We seek the pressure at which WSnO5 (Pmm2) has a lattice parameter a of 3.81 Å. A deviation of 0.01 Å is accepted. The lattice parameter a is calculated with r2SCAN, using VASP. Only the settings 0, 4, 8 and 12 GPa can be computed. Values between them are not available.

A first calculation at 12 GPa yields 3.76 Å. So far the result is too low. It is known that pressure usually shortens the lattice parameters. The search therefore moves to 4 GPa. The value there is 3.79 Å. A straight line through the two latest results suggests about -1.3 GPa. Since 0 GPa is the nearest setting, we run there. It gives 3.81 Å. This lies within the tolerance of the target, so the search ends.